Identification among crystals that contain caesium of a crystal with a given mean nearest-neighbour distance

This entry records the search for a crystal, among 14 crystals that contain caesium, with a mean nearest-neighbour distance of 2.5119 Å, within 0.0400 Å. The mean nearest-neighbour distance is calculated with PBE in VASP 6.6.1, one candidate at a time.

The table below gives the known mean atomic mass for every candidate.

| candidate | structure | mean atomic mass (u) |
|---|---|---|
| CsRbSn2Br6 | P4/mmm | 94 |
| CsK2ScV2O8 | P-3m1 | 35 |
| Cs3AlF6 | Fm-3m | 54 |
| Cs2PdI6 | I4/mmm | 126 |
| CsLaAl2Ge2 | Pmm2 | 79 |
| Cs2NbAsP | Immm | 93 |
| CsTlI2 | P-3m1 | 148 |
| Cs2Pd3Se4 | Fmmm | 100 |
| Cs2Au2I3Cl3 | Fmm2 | 115 |
| CsGeCl3 | R3m | 62 |
| Cs2SnICl5 | I4mm | 77 |
| CsGeI2Br | Pmm2 | 108 |
| CsLaNb2O7 | P4/mmm | 52 |
| CsPdCl3 | P6_3/mmc | 69 |

Previous results for crystals that contain caesium suggest that the mean nearest-neighbour distance is mostly larger when the mean atomic mass is higher, and the candidates are chosen accordingly. Calculated first, CsTlI2 gives a mean nearest-neighbour distance of 3.6854 Å. Too high, so CsGeCl3 is tried next, with a lower mean atomic mass of 62 u. Its result is 2.7031 Å. A straight line through the last two results puts the target at a mean atomic mass of about 45 u. Among the remaining candidates, CsLaNb2O7 comes nearest, with 52 u, and it gives 2.1263 Å. The straight line defined by the last two results meets the target at a mean atomic mass of approximately 59 u. The next calculation is therefore for Cs3AlF6, whose mean atomic mass of 54 u is the closest available, and it gives 2.2529 Å. After four runs, the search is closed without a result. The rule used to select candidates, taken together with the values already computed, places the required mean atomic mass between 54 u and 62 u. No untried candidate lies in this range. Of the crystals examined, CsGeCl3 came nearest, with 2.7031 Å.